## Finding the share of Ge replaced by Si that gives GeSn (I-4m2) the wanted lattice parameter c

This entry tracks the search for the share of Ge replaced by Si that brings the lattice parameter c of GeSn (I-4m2) to 18.3033 Å, within 0.0200 Å, using PBEsol calculations in GPAW. The available runs cover 0, 33.3, 66.7 and 100 %, and nothing in between or beyond.

The search begins at 0 %, with a result of 18.4126 Å. An extreme setting was tried first. The value there is too high. Only one direction is left open. Setting 33.3 % is run next. It yields 18.3014 Å. That counts as a match for the target, and the search ends here after two runs. By interpolation between runs, the setting for exactly 18.3033 Å is about 32.7 %.